For ScGaIn2O6 (R3) I wanted the biaxial strain in the (0001) plane at which the minimum direct gap reaches 2.36 eV, within 0.02 eV. I searched for it with PBEsol calculations in SIESTA. Runs can be done at -3, -1.5, 0, +1.5 and +3 % and at no other setting.

The first run, at 0 %, gave 2.25 eV. The value is too low, and one run alone does not show the direction. A second run at +3 % gave 1.96 eV. A straight line through the last two runs reaches the target at about -1.1 %. The nearest setting available is -1.5 %, and it gave 2.35 eV. Since this lies within the tolerance, no further runs were needed. The search took three runs in total.